## A target longitudinal speed of sound among crystals of four elements

The question here is which of 13 crystals of four elements has a longitudinal speed of sound of 4.144 km/s, within 0.200 km/s. The longitudinal speed of sound is calculated for one candidate at a time with PET-OMat-S in UPET 0.3.1.

The mean atomic mass of every candidate is already known and is listed in the table below.

```
candidate     structure  mean atomic mass (u)
Hg4TeSeS2            P1                   134
Ba2LaNbO6         Fm-3m                    60
GaTlAsP            Pmm2                    95
In4SbAsP2            Pm                    90
ZnFe2HgSb4        P-3m1                   108
CoNi4Pd2Pt         P4mm                    88
Al6Sb4AsP            Pm                    63
Ni2PdRu2Si10        R3m                    47
Ta5MoC3N3          Imm2                    90
YZnFeO4             R3m                    39
ZrNb2CN2           Imm2                    53
Si7Ge3SnC            Cm                    45
Sc3AlInN5          C2/c                    35
```

Since, among crystals of four elements, the longitudinal speed of sound has mostly been lower where the mean atomic mass is higher, the workflow takes this into account when choosing the next candidate. The search starts with YZnFeO4, and the calculation gives 6.598 km/s. Since the result lies above the target, a crystal with a higher mean atomic mass is taken next: CoNi4Pd2Pt, at 88 u, which gives 4.995 km/s. From the last two points, a linear estimate suggests a mean atomic mass of roughly 114 u. The candidate nearest to this is ZnFe2HgSb4, with 108 u, and its result is 3.701 km/s. Following a straight line through the previous two results, the target should lie at a mean atomic mass near 101 u. Of the crystals not yet calculated, GaTlAsP (95 u) is closest, giving 3.861 km/s. This is too low, so the next candidate should have a lower mean atomic mass. The choice is In4SbAsP2, whose mean atomic mass is 90 u, and it gives 4.012 km/s. With this value the crystal meets the requirement, and no further candidates need to be calculated.